The task is to find the pressure at which ZrSnPb2O6 (P4/mmm) has a density of 9.07 g/cm³, within 0.04 g/cm³. The runs use LDA in VASP 6.6.1. Runs can be made only at 0, 4, 8 and 16 GPa. Settings in between cannot be run.

At 8 GPa, the first run gives 9.18 g/cm³. Because pressure raises the density and the current value is too high, the next setting to try is 0 GPa. This yields 8.81 g/cm³.

Draw a straight line through the last two results. It meets the target at roughly 5.6 GPa. Next run: 4 GPa, giving 9.00 g/cm³. Neighbouring settings 4 GPa and 8 GPa bracket the target 9.07 g/cm³. Both results miss the tolerance. So no available setting works. The nearest result belongs to 4 GPa: 9.00 g/cm³. Interpolating linearly gives about 5.6 GPa.